### Adjusting the pressure to reach a required volume per atom of HfCo2 (cubic Laves)

The aim is to find the pressure that brings the volume per atom of HfCo2 (cubic Laves) to 12.230 Å³, with a tolerance of 0.030 Å³. Runs were done with PET-OMAD-S in UPET 0.3.1. Apart from 0, 3, 6, 9 and 12 GPa, no settings are accessible to the runs.

A first calculation was made at 0 GPa, giving 12.927 Å³. The value so far is too high. Since pressure lowers the volume per atom, the next run uses 3 GPa, which gives 12.750 Å³.

The linear estimate based on the last two points is about 11.8 GPa. Since 12 GPa is the nearest setting that can be used, it was run next and yields 12.250 Å³. The target of 12.230 Å³ is thus met within tolerance, and the search stops here.